Finding the strain along [100] under uniaxial stress that gives W2MoO9 (Cmmm) a target transverse strain

This section searches for the strain along [100] under uniaxial stress at which W2MoO9 (Cmmm) has a transverse strain of -0.260 %, within 0.030 %. The runs use PBE in VASP. The data set covers -2, -1, +1 and +2 % and no intermediate settings.

First, at +1 %: -0.135 %. The value so far is too high. Since a crystal that is stretched in one direction usually shrinks across it, the next run uses +2 %, which gives -0.269 %. With the target of -0.260 % met within the tolerance, the search ends. For exactly -0.260 %, interpolation between the runs gives a setting of about +1.93 %.